The question is which of 14 crystals of space group P4/mmm has a longitudinal speed of sound of 7.033 km/s, within 0.070 km/s. I calculated the longitudinal speed of sound for one candidate at a time, with CHGNet 0.3.0 in the chgnet package. The mean nearest-neighbour distance of every candidate is already known from earlier calculations. I have listed them below.

| candidate | mean nearest-neighbour distance (Å) |
|---|---|
| Sr2TiMnO6 | 2.100 |
| CuAu | 2.711 |
| Ba2VNiO6 | 2.102 |
| Sr3HfSn2O9 | 2.227 |
| Sr2ZrMnO6 | 2.133 |
| PbSbNO2 | 2.220 |
| CrReO6 | 1.858 |
| VPbNO2 | 2.101 |
| Sr2HfMnO6 | 2.124 |
| La3Al2FeO9 | 2.065 |
| SrCaAl2O6 | 2.051 |
| La2AlRuO6 | 2.072 |
| Sr3HfNb2O9 | 2.208 |
| MnCuO2 | 2.094 |

I went by a trend seen in earlier results for crystals of space group P4/mmm. Those with a larger mean nearest-neighbour distance mostly have a lower longitudinal speed of sound.

I started with PbSbNO2, which gives 5.188 km/s.

The result is below the target. I moved to a crystal with a smaller mean nearest-neighbour distance, CrReO6 with 1.858 Å. It comes out at 7.044 km/s.

That settles it, after two runs in total.